## Which of the crystals with the antifluorite structure has the wanted product of resistivity and mean free path

Among 9 crystals with the antifluorite structure, one is wanted with a product of resistivity and mean free path of 3.6 ×10⁻¹⁶ Ω m², give or take 0.2 ×10⁻¹⁶ Ω m². The product of resistivity and mean free path comes from PBEsol calculations in Quantum ESPRESSO 7.5, run for one candidate at a time.

From earlier calculations, the candidates have the following values of volume per atom.

| candidate | volume per atom (Å³) |
|---|---|
| Ir2P | 14.11 |
| Ir2N | 12.44 |
| Fe2Ni | 13.14 |
| In2Au | 23.24 |
| Ga2Au | 18.72 |
| Ir2Sb | 18.03 |
| Ga2Pt | 17.29 |
| Rh2P | 13.75 |
| Ir2B | 12.28 |

The choice here is guided by earlier results for crystals with the antifluorite structure, where a larger volume per atom has mostly come with a larger product of resistivity and mean free path.

The first candidate is Fe2Ni, and its product of resistivity and mean free path comes out as 7.6 ×10⁻¹⁶ Ω m².

Too high. Moving to a smaller volume per atom, the next choice is Ir2B (12.28 Å³), which yields 3.5 ×10⁻¹⁶ Ω m².

This is the crystal that was being looked for, so the search ends here.